The formation energy across crystals that contain zirconium and how to locate a target value

Here we search 12 crystals that contain zirconium for a formation energy of −2.92 eV/atom within 0.10 eV/atom. We run r2SCAN calculations in the unnamed code, one candidate after the other. The table below lists the mean nearest-neighbour distance of each candidate, taken from earlier calculations.

| candidate | structure | mean nearest-neighbour distance (Å) |
|---|---|---|
| ZrNbC2 | R-3m | 2.28 |
| Sr2ZrPdO6 | Fm-3m | 2.15 |
| Ba2ZrSnO6 | P4/mmm | 2.24 |
| BaSrZrPbO6 | Pmm2 | 2.25 |
| ZrTaCN | P3m1 | 2.24 |
| ZrTaC2 | P-3m1 | 2.27 |
| ZrTaC2 | I4_1/amd | 2.26 |
| ZrTaIr2Si2 | Pmn2_1 | 2.52 |
| ZrNb3O8 | Cmmm | 2.03 |
| ZrMo2 | cubic Laves | 2.84 |
| ZrW3C4 | R-3m | 2.20 |
| ZrHfIn3Au3 | Fmm2 | 3.00 |

The search is guided by a trend seen in earlier results for crystals that contain zirconium, where a larger mean nearest-neighbour distance mostly goes with a higher formation energy.

We begin with ZrTaCN, which gives −1.21 eV/atom. To bring the result down, we pick a crystal with a smaller mean nearest-neighbour distance, namely ZrNb3O8 at 2.03 Å. The calculation gives −2.94 eV/atom. This crystal meets the target of −2.92 eV/atom within the tolerance, so it is the one we were looking for. The search took two runs.